**Tuning the minimum direct gap of As2Se3 (C2/m) by number of layers**

The aim of this series is to determine at which number of layers the minimum direct gap of As2Se3 (C2/m) reaches 0.69 eV, within 0.01 eV. Calculations with PBE+rVV10L in VASP 6.6.1 are used to answer this. Structural relaxation had been carried out in advance with PBE+D3(BJ), and the resulting geometries were used as given. The runs are restricted to 1, 2, 3 and 4 layers, and no other settings are available.

The initial run was made at 2 layers and produced 0.78 eV.
As the value is too high and the direction of the dependence is not yet known, a second run followed at 3 layers, with the result 0.72 eV.
The direction of the last step was correct, but its size was not sufficient. Proceeding further to 4 layers gave 0.69 eV.
The search is therefore complete, having required three runs in total.